For LaSe (rock salt), the aim is a density of states near the Fermi level of 0.498 states/eV per atom within 0.020 states/eV per atom, reached by varying the share of Se replaced by P. The runs use PBEsol in VASP 6.6.1. Runs can be carried out at 0, 25, 50 and 75 %, and at no other setting.

At 0 %, the initial run gives 0.587 states/eV per atom. The value from the first run, made at the end of the available range, is too high. The search accordingly moves to the settings that remain on one side, beginning with 25 %, which gives 0.486 states/eV per atom.

This satisfies the tolerance, which concludes the search. An interpolation between the runs gives about 22.0 % for a value of precisely 0.498 states/eV per atom.